**Finding the share of Hg replaced by Cd at which HgTe (wurtzite) reaches a target volume per atom**

At which share of Hg replaced by Cd does the volume per atom of HgTe (wurtzite) reach 34.367 Å³, within 0.020 Å³? Calculations with PET-OMAD-S in UPET 0.3.1 answer this. Calculations can be done at 0, 16.7, 66.7, 83.3 and 100 % and at no other setting.

A first calculation at 16.7 % yields 34.554 Å³.

With the value too high and the direction unknown after one run, the next run is at 66.7 %. It yields 34.371 Å³.

The result lies close enough to 34.367 Å³, so the search stops after two runs.